We wanted to find the biaxial strain in the (110) plane at which AlW2 (P4_2/mnm) had a volume per atom of 15.660 Å³, give or take 0.020 Å³. For that we ran PET-OMat-S in UPET. Only the settings -0.5, 0, +0.5 and +1 % are admissible for the calculations.

We opened with a run at 0 %. It returned 15.453 Å³. Since stretching a crystal usually gives it more volume, and our value was too low, we went to +0.5 % next. It came out at 15.557 Å³.

The linear estimate from the last two runs put the target at about +1.00 %, so we went to +1 %, the nearest available setting. That gave 15.664 Å³. That fell inside the tolerance, and we were done after three runs.